# Finding the biaxial strain in the (0001) plane that gives SiGe2Sn (P3m1) a set maximum zone-centre phonon frequency without LO shift

We calculate the maximum zone-centre phonon frequency without LO shift of SiGe2Sn (P3m1) with PET-OMAD-S in UPET at several values of the biaxial strain in the (0001) plane until it equals 341 cm⁻¹ within 1 cm⁻¹. Only the settings 0, +1, +2 and +3 % are available for runs.

A first run at 0 % yields 351 cm⁻¹. With the extreme setting the value is too high, which leaves settings on one side only. +1 % comes next and gives 341 cm⁻¹. The result is close enough to 341 cm⁻¹, so the search is complete after two runs.